**Pressure as a route to a target density in SrZrAl2O6 (R32)**

The aim is to find the pressure at which SrZrAl2O6 (R32) has a density of 5.314 g/cm³, within 0.020 g/cm³. Each run is a PBE calculation in Quantum ESPRESSO 7.5. Runs can only be done at 0, 3, 6 and 12 GPa.

The search starts at 6 GPa. The result is 5.394 g/cm³.

So far the result is too high. It is known that pressure raises the density. This points to 0 GPa as the next setting, which gives 5.219 g/cm³.

By a linear estimate from the last two runs, the target lies at about 3.3 GPa. The next run uses the nearest setting, 3 GPa, and gives 5.309 g/cm³.

This is within the tolerance, and the search ends after three runs.

For reference, the runs described so far are listed below in their original order.

| pressure (GPa) | density (g/cm³) |
|---|---|
| 6 | 5.394 |
| 0 | 5.219 |
| 3 | 5.309 |